### Selecting among crystals that contain tantalum by density

Among 17 crystals that contain tantalum, one with a density of 6.27 g/cm³, to within 0.30 g/cm³, is sought. Each candidate is calculated in turn with MACE-MPA-0 in MACE. The table lists the known mean atomic mass of every candidate.

```
candidate,structure,mean atomic mass (u)
LaTa2AlO8,Cm,55
TiTaCu2,Heusler,89
Ta3Si2Ge4,C2,99
Lu2TaNbO8,C2,63
TaWMoC3,P3m1,83
Ca2ScTaO6,Fm-3m,40
TiTaSi2,R-3m,71
Ta2Nb2SiN2,I-4m2,86
TaNbRu2,Pmmm,119
Ta3SiGe5,C2,104
TaRuGe,P4/nmm,118
TaNb3Ga4O16,I-42m,41
Ta3Nb4N7,I4/mmm,72
TaNb3C4,Cmmm,63
LaMg2TaO6,C2/m,46
TaTlO4,Cmc2_1,75
TiTaAl2,P4/mmm,71
```

For crystals that contain tantalum, earlier results link the mean atomic mass to the density: where the mean atomic mass is higher, the density is mostly higher. The choice of candidates follows this.

TaTlO4 comes first and gives a density of 8.57 g/cm³.

The target lies below this value, so LaMg2TaO6, at a lower mean atomic mass of 46 u, is calculated next: 5.56 g/cm³.

A straight line through the last two points suggests a mean atomic mass of about 53 u, so LaTa2AlO8, with 55 u, is next. It gives 6.12 g/cm³.

The crystal matches the target of 6.27 g/cm³. The search ends after three runs.